Let's find the pressure at which the lattice parameter c of Na6CS (Pmmm) hits 8.2026 Å, within 0.0200 Å. We use SIESTA 5.4.2 with PBEsol for each run. The settings we can run are 0, 1.5, 3 and 4.5 GPa, and those are the only ones available to us.

The first run is at 3 GPa, and it gives 8.0647 Å. The result is too low. It helps to recall that pressure usually shortens the lattice parameters. Following that, we try 0 GPa, which gives 8.3816 Å.

If we draw a straight line through the last two points, it hits the target near 1.7 GPa. So we run at 1.5 GPa, the closest available setting, and get 8.2047 Å. That is within the tolerance of the target, so the search ends here.